Screening crystals of space group Pna2_1 for a chosen minimum direct gap

Among 14 crystals of space group Pna2_1, one with a minimum direct gap of 4.441 eV is sought. The tolerance is 0.200 eV. Candidates are calculated one after another with LDA in GPAW. The structures used here come from an earlier relaxation with PBEsol. The following table gives the mean atomic mass of each candidate, known beforehand.

```json
[
  {"candidate": "ZnSiN2", "mean atomic mass (u)": 30.4},
  {"candidate": "LiGaO2", "mean atomic mass (u)": 27.2},
  {"candidate": "ZnGeN2", "mean atomic mass (u)": 41.5},
  {"candidate": "MgSnN2", "mean atomic mass (u)": 42.8},
  {"candidate": "MgGeN2", "mean atomic mass (u)": 31.2},
  {"candidate": "MgSiN2", "mean atomic mass (u)": 20.1},
  {"candidate": "ZnSnN2", "mean atomic mass (u)": 53.0},
  {"candidate": "GaAlN2", "mean atomic mass (u)": 31.2},
  {"candidate": "NaGaO2", "mean atomic mass (u)": 31.2},
  {"candidate": "LiAlO2", "mean atomic mass (u)": 16.5},
  {"candidate": "AlAgO2", "mean atomic mass (u)": 41.7},
  {"candidate": "GaCuO2", "mean atomic mass (u)": 41.3},
  {"candidate": "ZnCl2", "mean atomic mass (u)": 45.4},
  {"candidate": "BeSiN2", "mean atomic mass (u)": 16.3}
]
```

For crystals of space group Pna2_1, earlier results link mean atomic mass and minimum direct gap. A higher value of one mostly comes with a lower value of the other. The choice of candidates follows this.

The search starts with NaGaO2. The result is 2.948 eV. The result is too low. So the search turns to a lower mean atomic mass. The choice is LiAlO2, at 16.5 u. Its result is 5.173 eV. The last two results define a straight line. It reaches the target at a mean atomic mass of about 21.3 u. MgSiN2 is nearest among those left, at 20.1 u, and it gives 4.576 eV. The tolerance is met. The search ends after three runs.